Biaxial strain in the (0001) plane as a route to a target mean nearest-neighbour distance in Li2TaNbO6 (R3)

For Li2TaNbO6 (R3), the aim is a mean nearest-neighbour distance of 1.935 Å, within 0.001 Å, and the biaxial strain in the (0001) plane needed for it is sought through calculations with PET-MAD-S 1.6 in UPET. Runs could be performed at 0, +0.8, +1.6 and +2.4 % and at no other settings.

To begin with, a run at 0 % gives 1.922 Å.

The value so far was too low. Since stretching a crystal usually moves its atoms apart, the next run moved to +1.6 %, which gave 1.935 Å.

That result is within the tolerance, and no further runs were needed.